At what thickness of a film with (110) faces does the mean nearest-neighbour distance of CdS (zinc blende) reach 2.4680 Å, within 0.0020 Å? This is determined by calculations with PET-OMAD-S in UPET 0.3.1. Runs may be made at 4.2, 8.4, 12.5 and 16.7 Å. No other settings are possible.

The first run, at 16.7 Å, gives 2.4916 Å.

The first value, obtained at the extreme setting, exceeds the target. Only one side is left open, and the next run, with 12.5 Å, gives 2.4821 Å.

The last step went the right way but not far enough, so the next run is at 4.2 Å. It gives 2.4456 Å.

The runs at 4.2 Å and 12.5 Å lie on either side of the target. The next run, at 8.4 Å, gives 2.4681 Å.

Since this is within the tolerance, the search is closed, having taken four runs in total.